At what biaxial strain in the (0001) plane does the volume per atom of Sc2GaInSe6 (R3) reach 24.95 Å³, within 0.04 Å³? Calculations with r2SCAN in VASP 6.6.1 answer this. The choice of setting is limited to 0, +1, +2 and +3 %.

At 0 %, the result is 24.19 Å³. So far the result is too low. We know that stretching a crystal usually gives it more volume. That points to +2 %, which gives 24.70 Å³. A straight line through the last two runs reaches the target near +3.0 %. The nearest available setting is +3 %, which gives 24.96 Å³. The target is 24.95 Å³, and this result lies within the tolerance. We stop here.